Among 13 crystals that contain niobium, a crystal with a volume per atom of 20.781 Å³ within 0.400 Å³ is sought. The volume per atom is calculated for one candidate at a time, with LDA in SIESTA.

The mean atomic mass is already known for each candidate and is listed below.

| candidate | mean atomic mass (u) |
|---|---|
| ScNbC2 (R-3m) | 40.5 |
| NbP (I4_1md) | 61.9 |
| NbW3Te3Se5 (P3m1) | 118.5 |
| TaNb3O8 (Cmmm) | 49.0 |
| NbSi4Ge4C (R3m) | 50.8 |
| NbW3SeS7 (Pm) | 79.0 |
| Nb2Se3S (P3m1) | 75.8 |
| Zr4NbN5 (R-3m) | 52.8 |
| BaZrNbPbO6 (P4mm) | 62.5 |
| NbIr3 (Cu3Au type) | 167.4 |
| NbPt2Se6 (C2/m) | 106.3 |
| NbRuN (P4/nmm) | 69.3 |
| NbGa2 (P6/mmm) | 77.5 |

The choice is guided by earlier results for crystals that contain niobium, in which a higher mean atomic mass mostly came with a larger volume per atom.

The volume per atom of NbGa2, taken first, comes out as 15.390 Å³. As the last value lies below the target, NbW3Te3Se5, with a higher mean atomic mass of 118.5 u, follows. It yields 21.668 Å³. A straight-line estimate through the last two results gives a mean atomic mass of about 112.7 u. The nearest remaining candidate, NbPt2Se6 at 106.3 u, yields 20.654 Å³. This crystal is therefore the one sought, and the search ends after three runs.